For Y (hcp), the uniaxial strain along z is varied until the shortest interatomic distance reaches 3.509 Å within 0.004 Å. All runs use PBE in the unnamed plane-wave code. The workflow accepts -3, -2.5, -2, -1.5, -1, -0.5, 0, +0.5, +1, +1.5, +2, +2.5 and +3 % as settings and no others.

At 0 %, the first run yields 3.546 Å.
-0.5 % is chosen next because the value is too high and stretching a crystal usually moves its atoms apart. The calculation returns 3.535 Å.
A straight line through the last two runs reaches the target at about -1.68 %. The nearest available setting is -1.5 %, which gives 3.512 Å.
The result matches the target 3.509 Å within the tolerance, so no further runs are needed.